## Screening crystals of four elements for a chosen minimum direct gap

The task is to find which of 10 crystals of four elements reaches a minimum direct gap of 2.50 eV ±0.10 eV. Candidates are run one by one with PW91 in GPAW. All structures had been relaxed with PBEsol before these runs.

Each candidate's mean atomic mass is known in advance:

```
candidate   structure  mean atomic mass (u)
TaNb2SbO10       P4mm                  46.3
Sc2GaInSe6         R3                  74.8
ZnCdSi2O6          R3                  33.0
ZrGe2SnO6        I4mm                  45.1
ZnSi2GeO6          R3                  29.0
Ba2TaBiO6        C2/m                  76.1
TaSi2BiO8       I-4m2                  47.8
Si2GeSnO8          C2                  31.3
Zn2HgSe2S       I-4m2                  86.9
Al4SbAsP2        Pmm2                  45.8
```

The choice uses a trend from earlier results for crystals of four elements: where the mean atomic mass is higher, the minimum direct gap is mostly smaller.

1. I started with Zn2HgSe2S. Its minimum direct gap comes out as 0.49 eV.
2. Fell short. Next, TaSi2BiO8, whose mean atomic mass is lower at 47.8 u, gives 1.64 eV.
3. Too low. A lower mean atomic mass should help, so the next candidate is ZnCdSi2O6, with a mean atomic mass of 33.0 u. It gives 3.21 eV.
4. By a linear estimate the target needs a mean atomic mass of about 39.7 u. I ran ZrGe2SnO6 (45.1 u), the nearest remaining, and got 2.54 eV.

That is the one, so no further candidates need to be checked.